The target is a volume per atom of 8.112 Å³ for MgZnH4O4 (C2/m), with a tolerance of 0.007 Å³. The setting to be varied is the strain along [010] under uniaxial stress. All runs use PET-OMat-S+D3(BJ) in UPET. Runs are possible at -0.75, 0, +0.75 and +1.5 %, and at no other setting.

The search starts at 0 %, which gives 8.064 Å³.
The current value is too low. We recall that stretching a crystal usually gives it more volume. This points to +0.75 % as the next setting, and the calculation gives 8.097 Å³.
The value approached the target without reaching it. We therefore go on to +1.5 %, which yields 8.130 Å³.
No available setting meets the target. The results for +0.75 % and +1.5 % enclose 8.112 Å³, yet both fall outside the tolerance. Of these, +0.75 % comes nearest, with 8.097 Å³. Linear interpolation places the target at about +1.09 %.